Goal: among 12 crystals that contain indium, a crystal with an effective electron mass of 0.059 mₑ (within 0.010 mₑ). Each candidate was run singly with PBEsol in VASP.

For each candidate the band gap had been calculated before. The table gives these values.

| candidate | structure | band gap (eV) |
|---|---|---|
| AlInCdTe2S2 | C2 | 1.098 |
| Al3In5N8 | C2/m | 1.163 |
| LuScAlInO6 | R3 | 3.504 |
| GaInCdS4 | P222 | 1.495 |
| Y3AlInN5 | Cm | 1.225 |
| ZnIn4P4S | R3m | 0.517 |
| ScAl2GaIn2N6 | Cm | 1.601 |
| Al2Ga3InN6 | P-4m2 | 1.480 |
| In4Si2GeSnO14 | Cm | 2.164 |
| Rb2InAgBrCl5 | I4mm | 0.612 |
| YGa2In3N6 | P3m1 | 0.551 |
| Al2InSb2As | Cm | 0.527 |

Earlier results for crystals that contain indium showed that those with a larger band gap mostly had a larger effective electron mass. This guided the choice of candidates. Started with ScAl2GaIn2N6, which gave 0.220 mₑ. Above target, so the search went to ZnIn4P4S, whose band gap of 0.517 eV is smaller. Result: 0.065 mₑ. The value fell within the tolerance, so the search ended with this crystal.